**Selection of a crystal with a prescribed ionisation energy from films that contain cadmium**

The question considered is which of 9 films that contain cadmium reaches an ionisation energy of 5.868 eV, with a tolerance of 0.020 eV. The ionisation energy is computed candidate by candidate, with PBE in Quantum ESPRESSO 7.5. Earlier calculations give the following values of mean nearest-neighbour distance for the candidates.

```json
[
  {"candidate": "Cd3Te2S(100)", "crystal structure": "I-4m2", "film": "6.8 Å", "mean nearest-neighbour distance (Å)": 2.6837},
  {"candidate": "ZnCd2Te3(11-20)", "crystal structure": "P3m1", "film": "6.9 Å", "mean nearest-neighbour distance (Å)": 2.7335},
  {"candidate": "Cd2HgTe2Se(100)", "crystal structure": "I-4m2", "film": "9.2 Å", "mean nearest-neighbour distance (Å)": 2.7364},
  {"candidate": "MgZn2CdO4(010)", "crystal structure": "Cm", "film": "6.8 Å", "mean nearest-neighbour distance (Å)": 1.9591},
  {"candidate": "CdHgSeS(11-20)", "crystal structure": "–", "film": "8 Å, Se at the surface", "mean nearest-neighbour distance (Å)": 2.5427},
  {"candidate": "ZnCd2Hg2Te5(11-20)", "crystal structure": "R3m", "film": "4.6 Å", "mean nearest-neighbour distance (Å)": 2.7385},
  {"candidate": "Cd5Te3S2(110)", "crystal structure": "–", "film": "12 Å, S at the surface", "mean nearest-neighbour distance (Å)": 2.6836},
  {"candidate": "Cd3Se2S(100)", "crystal structure": "Imm2", "film": "8.6 Å", "mean nearest-neighbour distance (Å)": 2.5607},
  {"candidate": "Zn3CdO4(11-20)", "crystal structure": "P3m1", "film": "8.4 Å", "mean nearest-neighbour distance (Å)": 1.9755}
]
```

The choice of candidate is guided by earlier results for films that contain cadmium: where the mean nearest-neighbour distance is larger, the ionisation energy is mostly lower.

Cd3Se2S(100) is taken first. Its ionisation energy comes out as 5.811 eV.

Since the result is below target, CdHgSeS(11-20) is chosen for its smaller mean nearest-neighbour distance of 2.5427 Å. It gives 5.519 eV.

The result for CdHgSeS(11-20) does not follow the rule of thumb and lies further from the target. The mean nearest-neighbour distance alone is thus an incomplete guide. Since the result is below target, Zn3CdO4(11-20) is chosen for its smaller mean nearest-neighbour distance of 1.9755 Å. It gives 5.861 eV.

The search is complete: Zn3CdO4(11-20) reaches 5.861 eV, within the tolerance.